For ZrHf2TiSi4 (Pm), which strain along [100] under uniaxial stress gives a mean nearest-neighbour distance of 2.525 Å, within 0.002 Å? Each run is a PBEsol calculation in VASP. Runs can be made only at -4.5, -3, -1.5 and 0 %. Settings in between cannot be run.

The search begins at 0 %, with a result of 2.548 Å.

Because stretching a crystal usually moves its atoms apart and the current value is too high, the next setting to try is -3 %. This yields 2.525 Å. The result is close enough to the target 2.525 Å. No further run is needed.